## Screening crystals of space group C2/c for a specified volume per atom

One candidate at a time, the volume per atom of 10 crystals of space group C2/c is calculated with SevenNet-l3i5 in SevenNet until one comes to 13.3 Å³, within 0.4 Å³. Known values of mean atomic mass for the candidates:

| candidate | mean atomic mass (u) |
|---|---|
| PdP2 | 56 |
| TiGe2O6 | 32 |
| YTaO4 | 56 |
| LuAlSi2O7 | 34 |
| LiTaGeO5 | 43 |
| LiInSi2O6 | 27 |
| GdNbS4 | 63 |
| CaCdSi2O6 | 30 |
| YTaS4 | 66 |
| YTaSe4 | 98 |

Among crystals of space group C2/c, a higher mean atomic mass mostly goes with a larger volume per atom, according to earlier results. The search uses this. Run 1 is YTaS4. Its volume per atom is 22.0 Å³. Since the value is above the target, a candidate with a lower mean atomic mass follows: LiInSi2O6, at 27 u. Result: 11.7 Å³. To bring the value up, LuAlSi2O7 is taken next, with a higher mean atomic mass of 34 u. It gives 11.5 Å³. With LuAlSi2O7, the result went the wrong way, so the mean atomic mass is not all that counts. The search goes on from here. To bring the value up, LiTaGeO5 is taken next, with a higher mean atomic mass of 43 u. It gives 13.0 Å³. The target value 13.3 Å³ is met by this crystal, and the search stops.